Question: which of these 14 crystals that contain gallium reaches a band gap of 3.3 eV, within 0.2 eV? I answer it by calculating candidates one by one with mBJ in VASP. The geometries come from a prior relaxation with PBE.

Known in advance is the mean atomic mass of each candidate, as follows.

| candidate | structure | mean atomic mass (u) |
|---|---|---|
| AlGa2InSb2As2 | Cm | 84.33 |
| Ga2S3 | R-3c | 47.13 |
| AlGa5N6 | R3 | 38.30 |
| LuScAlGaO6 | Cm | 41.26 |
| Sc3GaO6 | R3 | 30.06 |
| Sc2GaInSe6 | R3 | 74.83 |
| GaIn2BiO6 | R3 | 60.43 |
| Al2GaSb3 | Cm | 81.49 |
| Ga3PN2 | Imm2 | 44.69 |
| AlGa4InN6 | P3m1 | 42.06 |
| ScAl2GaN4 | Pm | 28.08 |
| GaIn3N4 | P-43m | 58.78 |
| Cs4Ga3BSe12 | P1 | 84.96 |
| Ga3SbAs2 | P3m1 | 80.13 |

I choose using a trend from earlier results for crystals that contain gallium: where the mean atomic mass is higher, the band gap is mostly smaller.

First I calculate Al2GaSb3: 1.1 eV. Since that falls short, I pick GaIn3N4, with the lower mean atomic mass of 58.78 u. Its result is 0.9 eV. The result for GaIn3N4 moved away from the target, against the rule of thumb. So the mean atomic mass is not all that counts, and I continue the search. To bring the value up I need a lower mean atomic mass, so I calculate Sc3GaO6 (30.06 u) and find 5.6 eV. A straight line through the last two results puts the target at a mean atomic mass of about 44.11 u. Of the crystals left, Ga3PN2 comes nearest (44.69 u), and it gives 1.0 eV. The straight line through the last two results crosses the target at a mean atomic mass of about 37.38 u. I therefore calculate AlGa5N6 (38.30 u), which gives 3.2 eV. With this I have found the crystal for the target of 3.3 eV after five runs.